Search among crystals that contain magnesium for a target formation energy

This entry searches 9 crystals that contain magnesium for one with a formation energy of -0.26 eV/atom, within 0.06 eV/atom. Candidates are calculated one by one with SevenNet-l3i5 in SevenNet. Known volume per atom, taken from earlier calculations, per candidate:

```
candidate     structure  volume per atom (Å³)
Mg2ZnCd3O6         P2/m                  12.4
BaMg4Si3         P4/mmm                  23.0
LuMgScGe2          Cmmm                  20.5
Mg5ZnAl2           Amm2                  19.9
MgIn2O4          spinel                  13.3
MgZn2Si2GeP6         Cm                  20.8
MgZnSi2P4          P2_1                  20.4
MgBi2            P6/mmm                  30.6
MgGeN2             P3m1                  12.3
```

Earlier results for crystals that contain magnesium show that a larger volume per atom mostly goes with a higher formation energy. This guides the choice.

1. The search starts with MgZnSi2P4. The result is -0.38 eV/atom.
2. Too low. Next is a crystal with a larger volume per atom, LuMgScGe2 at 20.5 Å³. Result: -0.70 eV/atom.
3. The result for LuMgScGe2 moved away from the target, against the rule of thumb. So the volume per atom is not all that counts. The search goes on. Since the value lay below the target, the next candidate was BaMg4Si3, which has a larger volume per atom of 23.0 Å³, and its calculation returned -0.26 eV/atom.

This is the crystal searched for. The search ends.